The aim was to find the pressure that brings the Fermi velocity of TiVMnFe (P4mm) to 3.65 ×10⁵ m/s, within 0.01 ×10⁵ m/s. The calculations used WC in Quantum ESPRESSO. The calculations used structures that had previously been relaxed with PBEsol. Calculations are available only at 0, 2.5, 5 and 10 GPa.

The first run, at 0 GPa, gave 3.60 ×10⁵ m/s. The search began at an extreme setting. That run gave a value below the target. All remaining candidates therefore lie on one side. The next run, at 2.5 GPa, gives 3.65 ×10⁵ m/s. This meets the tolerance. In total, the search required two runs.